## Finding a crystal with a given mean nearest-neighbour distance among crystals that contain germanium

Among 9 crystals that contain germanium, we look for one whose mean nearest-neighbour distance equals 2.404 Å to within 0.030 Å. The mean nearest-neighbour distance is calculated with r2SCAN+rVV10 in the unnamed code, one candidate after another. To steer the search we use the mean atomic mass, which is already known for every candidate, as shown in the table below.

```
candidate    structure  mean atomic mass (u)
Si3Ge2Sn3C4       P3m1                 52.81
SiGe2Pb3          P3m1                132.49
GeSnS3          P2_1/c                 57.50
GeSe              Pnma                 75.80
SiGe2C3           P3m1                 34.90
SiGe2Sn3          P3m1                 88.25
CoGe2         fluorite                 68.06
Si7Ge2C5           R3m                 28.71
ZnGe4PbN2        P-6m2                 73.89
```

For crystals that contain germanium, earlier results suggest that the mean atomic mass and the mean nearest-neighbour distance tend to rise together: a higher mean atomic mass mostly comes with a larger mean nearest-neighbour distance. This helps us choose among the candidates. Beginning with GeSnS3, we find a mean nearest-neighbour distance of 2.297 Å. As the last result is too low, we pick CoGe2, whose mean atomic mass of 68.06 u is higher, and find 2.418 Å. The result lies close enough to the target of 2.404 Å, and this crystal is therefore the one sought.